Which of the 10 point defects in crystals that contain nitrogen has a change in volume per atom within 0.200 % of 12.289 %? I calculated the candidates in turn with r2SCAN, using GPAW 26.7.0.

Earlier calculations provide the distance to the site's neighbours for every candidate, as shown in the following table.

\begin{tabular}{lrrr}
\hline
candidate & crystal structure & defect & mean distance to neighbours (Å) \\
\hline
InN & zinc blende & Cd-doped, cell of 32 atoms & 2.24 \\
B2PN & P-4m2 & 6.25\% Si & 1.97 \\
Nb2CN & Imm2 & 25\% B & 2.27 \\
TaNbIn2N4 & P-6m2 & 25\% C & 2.25 \\
MgSnN2 & R3m & S-doped, cell of 28 atoms & 2.42 \\
Ta4CN2 & I4/mmm & 25\% O & 2.27 \\
NbWCN & Pmma & 25\% Mo & 2.22 \\
Al3Ga3PN5 & P1 & 6.67\% S & 2.34 \\
Sn3N4 & Fd-3m & Ce-doped, cell of 28 atoms & 2.32 \\
ZrN & NiAs type & 25\% P & 2.63 \\
\hline
\end{tabular}

The choice of the next candidate is guided by earlier results for point defects in crystals that contain nitrogen, in which a larger distance to the site's neighbours mostly coincided with a larger change in volume per atom. Starting with B2PN with 6.25% Si, the result is 3.265 %. Too low, so S-doped MgSnN2 was next, as its distance to the site's neighbours of 2.42 Å is larger. The result was 4.296 %. That is too low, so the next candidate should have a larger distance to the site's neighbours: ZrN with 25% P, at 2.63 Å. It gave 12.405 %. The result agrees with 12.289 %, which identifies this crystal as the one sought.